At which biaxial strain in the (010) plane does the volume per atom of TiAl2NiCu4 (Pmmm) come to 12.826 Å³, within 0.020 Å³? Calculations with PBEsol in the unnamed code are used to answer this. Only the following settings can be computed: -2, -1, 0, +1 and +2 %.

The initial run is at -1 %. It gives 12.457 Å³.

The last result is too low. Given that stretching a crystal usually gives it more volume, the search moves to +1 %. This setting yields 12.698 Å³.

The linear estimate from the last two runs is about +2.1 %. The closest setting that can be run is +2 %, and it gives 12.832 Å³.

The result lies close enough to the target of 12.826 Å³, so no further run is needed.